Selecting a crystal from crystals of space group I4/m by its band gap

This section asks which of 13 crystals of space group I4/m reaches a band gap of 2.0 eV, to within 0.2 eV. Candidates are calculated one by one with WC in FLEUR. Before these calculations, all structures were relaxed with PBE. The candidates and their known mean atomic masses are listed below.

```
candidate  mean atomic mass (u)
Sr2HfSnO6                  56.8
AgW4                      168.6
Ni4Mo                      66.1
Sr2ZrTiO6                  41.0
HfTiPb2O6                  73.7
Al4W                       58.4
Ca2TiSnO6                  34.3
Ca2ZrTiO6                  31.5
ZrTiPb2O6                  64.9
Sr2ZrHfO6                  54.1
Sr2HfTiO6                  49.8
Sr2TaGaO6                  52.2
Sr2ZrSnO6                  48.1
```

For crystals of space group I4/m, earlier results link mean atomic mass and band gap. Those with a higher mean atomic mass mostly have a smaller band gap. This relation guides the choice.

1. Beginning with Sr2ZrHfO6, the calculated band gap is 3.8 eV.
2. Since the result is too high, HfTiPb2O6 is chosen next for its higher mean atomic mass of 73.7 u. It yields 2.2 eV.

The result meets the target of 2.0 eV within the tolerance. This crystal is the one sought, and the search ends after two runs.